### Tuning the density of ZrHf3O8 (C2/m) by biaxial strain in the (001) plane

We look for the biaxial strain in the (001) plane that brings the density of ZrHf3O8 (C2/m) to 8.552 g/cm³, within 0.010 g/cm³, calculating each setting with PET-OMAD-S+D3(BJ) in UPET 0.3.1. Only the settings -3, -2, -1 and 0 % are available, so the search is limited to these values.

Run one is at 0 %. It gives 8.491 g/cm³.

So far the result is too low. We know that stretching a crystal usually lowers its density, so the next run uses −1 %. It gives 8.549 g/cm³. The result matches the target within the tolerance, so we stop here.